# Finding the biaxial strain in the (110) plane that gives Sr2HfTiO6 (I4/m) a chosen density

Here we look for the biaxial strain in the (110) plane at which the density of Sr2HfTiO6 (I4/m) equals 6.246 g/cm³, within 0.010 g/cm³, based on PET-MAD-S 1.6 calculations in UPET. Runs are available only at the following settings: 0, +0.8, +1.6 and +2.4 %.

Starting at 0 %, the calculation gives 6.471 g/cm³.

So far the result is too high. It is known that stretching a crystal usually lowers its density, which points the search toward +0.8 %. That run gives 6.397 g/cm³.

A linear estimate from the last two runs points to about +2.43 %. The run is made at +2.4 %, the nearest available setting, and yields 6.250 g/cm³.

That falls within the tolerance, which completes the search in three runs.